The task is to find the strain along [1-100] under uniaxial stress at which WMoSe2S2 (P-3m1) has a volume per atom of 18.67 Å³, within 0.01 Å³. Calculations with PBE+D3(BJ) in VASP 6.6.1 provide the answer. For this task, you pick your runs from -1, -0.5, 0, +0.5 and +1 % and from nothing else.

At 0 %, the first calculation yields 18.55 Å³. So far the result is too low. We know that stretching a crystal usually gives it more volume. This tells us which side to search, and the next run uses +0.5 %, which gives 18.61 Å³. A straight line through the last two runs reaches the target at about +1.00 %. The nearest available setting is +1 %, which gives 18.67 Å³. With this result the search is complete.